Target: a density of 4.702 g/cm³ within 0.300 g/cm³, among 11 crystals of space group P4mm. Each candidate is calculated in turn with PBE in GPAW 26.7.0.

The mean atomic mass of each candidate is already known:

| candidate | mean atomic mass (u) |
|---|---|
| Co3PtSi4 | 60.5 |
| Ti2ZnPt | 89.0 |
| FeNiPtW | 123.4 |
| TiWGe2 | 94.2 |
| NaBiCl2F2 | 56.8 |
| KNbO3 | 36.0 |
| Ti3Al3RhRu5 | 69.4 |
| TiFeCoNi | 55.3 |
| YScAl2N4 | 30.5 |
| RbNaHI | 59.1 |
| NaTiO3 | 23.8 |

The choice is guided by earlier results for crystals of space group P4mm: where the mean atomic mass is higher, the density is mostly higher as well. The first candidate is Ti2ZnPt, with a density of 9.384 g/cm³. This is too high, so a crystal with a lower mean atomic mass comes next: TiFeCoNi, with 55.3 u. It gives 7.448 g/cm³. To bring the value down, YScAl2N4 with a lower mean atomic mass (30.5 u) is calculated next: 4.523 g/cm³. This crystal meets the target 4.702 g/cm³ within the tolerance and ends the search after three runs.